Among 10 crystals that contain lutetium, we look for one with a minimum direct gap of 3.8 eV, to within 0.1 eV. Candidates are calculated one after another with SCAN in VASP. The mean nearest-neighbour distance of every candidate is already known from earlier calculations. The table lists these values.

```
candidate     structure  mean nearest-neighbour distance (Å)
LuAl3O6              R3                                 1.89
La2LuYO6           P3m1                                 2.30
LuYAl2O6          P-3m1                                 1.92
LaLuAl2O6         P-3m1                                 1.93
CsLuCdSe3          Cmcm                                 2.82
RbLuAsI             R3m                                 3.04
LaLuF6             P2/m                                 2.24
LuTa2AlO8            P2                                 1.93
LuTaO4             P2_1                                 2.02
LuAuSn     half-Heusler                                 2.83
```

The choice of candidate rests on a trend from earlier results for crystals that contain lutetium. Those with a larger mean nearest-neighbour distance mostly show a smaller minimum direct gap. Starting with LuYAl2O6, the minimum direct gap comes out as 4.6 eV. This is too high, so the next candidate has a larger mean nearest-neighbour distance: LuTaO4, at 2.02 Å. It gives 3.8 eV. That meets the tolerance. The search ends here after two runs.